Screening crystals that contain titanium for a chosen elastic constant C33

One at a time, 12 crystals that contain titanium are calculated with SevenNet-l3i5 in SevenNet 0.13.0 until one has an elastic constant C33 of 231 GPa, within 10 GPa. Known values of volume per atom from earlier calculations:

| candidate | structure | volume per atom (Å³) |
|---|---|---|
| Ti3InO6 | R3 | 11.592 |
| Sc2TiAlO6 | P4/mmm | 10.574 |
| TiNbCo8W2 | P3m1 | 12.246 |
| BaTiSb2 | I4/mmm | 31.303 |
| Ti2Al5Ni2Rh5 | P4mm | 13.620 |
| TiAl3Ni3W | R3m | 13.443 |
| Ti6BiSb | P-6m2 | 18.251 |
| LiHfTiBiO6 | R3 | 12.528 |
| TiNiSi2 | P4/mmm | 12.874 |
| TiZn2SiO6 | P4/mmm | 10.011 |
| ScTiRuBiO6 | R3 | 12.467 |
| TiZnSeC | R3m | 19.078 |

The choice is guided by earlier results for crystals that contain titanium: where the volume per atom is larger, values of elastic constant C33 are mostly lower.

1. The search starts with TiNbCo8W2: 360 GPa.
2. This is more than the target, which points toward a larger volume per atom. TiZnSeC, with 19.078 Å³, gives 71 GPa.
3. Linear estimate from the last two results: a volume per atom of about 15.296 Å³. Next is Ti2Al5Ni2Rh5, nearest at 13.620 Å³, giving 229 GPa.

The search therefore ends here with the crystal sought.